**Finding a crystal with a given Debye temperature among crystals that contain aluminium**

Calculations with MACE-MPA-0+D3(BJ) in MACE are used to search 15 crystals that contain aluminium. The target is a Debye temperature of 254.98 K, with a tolerance of 20.00 K. One candidate is calculated at a time. We begin with known results. Earlier calculations provide the mean nearest-neighbour distance of each candidate, as listed below.

```
candidate   structure  mean nearest-neighbour distance (Å)
Sc4AlInN6        C2/m                                2.176
Al2GaBSb4          Pm                                2.477
AlGaIn2S6       P-6m2                                2.426
Al2Ag2SeS3         C2                                2.348
Zn2Al3GaO8       R-3m                                1.936
AlBN2            P3m1                                1.629
AlGa3O6            Cm                                1.864
CaHfAl2O6      P4/mmm                                1.968
Al5GaN6           R32                                1.895
AlFeBi2O6          R3                                2.021
YAl2GaO6           R3                                1.938
YAlGaN3          P2_1                                1.956
Al4In2WO12         P1                                1.899
Al4GaAs5          I-4                                2.454
Al2SeS2          Imm2                                2.304
```

Among crystals that contain aluminium, a larger mean nearest-neighbour distance mostly goes with a lower Debye temperature. We use this to guide the search.

We begin with AlGa3O6. The result is 580.47 K. The value is too high. A larger mean nearest-neighbour distance is called for, so Al2SeS2 comes next (2.304 Å). The result is 338.65 K. On a linear estimate, the target corresponds to a mean nearest-neighbour distance of about 2.456 Å. The nearest remaining candidate is Al4GaAs5, with a mean nearest-neighbour distance of 2.454 Å. It yields 349.29 K. This result for Al4GaAs5 runs against the rule of thumb. Other factors besides the mean nearest-neighbour distance play a part. The search proceeds. Since the value exceeded the target, the next candidate was chosen with a larger mean nearest-neighbour distance. The calculation for Al2GaBSb4 (2.477 Å) yielded 262.61 K. This is the crystal we were looking for.